### Which of the nitrogen interstitials has the wanted defect formation energy

Which of 15 nitrogen interstitials has a defect formation energy of 4.19 eV, within 0.20 eV? The defect formation energy is calculated for one candidate at a time. The calculations use PBEsol in the unnamed code.

Each candidate's maximum shift of a host atom comes from an earlier calculation. The table gathers these values.

```
candidate  crystal structure                                                                      defect  max. shift of a host atom (Å)
HfB2                  P6/mmm                                            N interstitial, cell of 55 atoms                          0.460
SrAuSi3                 I4mm  N interstitial, +0.75% biaxial strain in the (001) plane, cell of 26 atoms                          0.413
Pt2SiGe               P2_1/m                                            N interstitial, cell of 33 atoms                          0.471
ScInN2                    Cm                                            N interstitial, cell of 37 atoms                          0.470
V6WN7                    R-3                                            N interstitial, cell of 29 atoms                          0.582
ZrTi2N3                P-3m1                                            N interstitial, cell of 25 atoms                          0.642
PdGe                    Pnma                                            N interstitial, cell of 33 atoms                          0.503
Ir                       fcc                                            N interstitial, cell of 28 atoms                          0.205
BC2N                  P222_1   N interstitial, −0.8% biaxial strain in the (010) plane, cell of 65 atoms                          0.603
Ta4N5                   I4/m                                            N interstitial, cell of 37 atoms                          0.712
ZrHfCN                P4/mmm                                            N interstitial, cell of 33 atoms                          0.225
Sc2MnPt9              P4/mmm                                            N interstitial, cell of 25 atoms                          0.131
WMo7N8                  Pmm2                                            N interstitial, cell of 33 atoms                          0.791
Ta8W                  I4/mmm                                            N interstitial, cell of 28 atoms                          0.367
ScAl3             Cu3Au type                                            N interstitial, cell of 33 atoms                          0.113
```

For nitrogen interstitials, earlier results link two properties. When the maximum shift of a host atom is larger, the defect formation energy is mostly higher. The search follows this trend. The first candidate is the N interstitial in Pt2SiGe. Its defect formation energy comes out at 1.94 eV. The value is too low. The next crystal, the N interstitial in ZrTi2N3, has a larger maximum shift of a host atom: 0.642 Å. It gives 4.27 eV. That is close enough to 4.19 eV. So this crystal is the answer. It took two runs.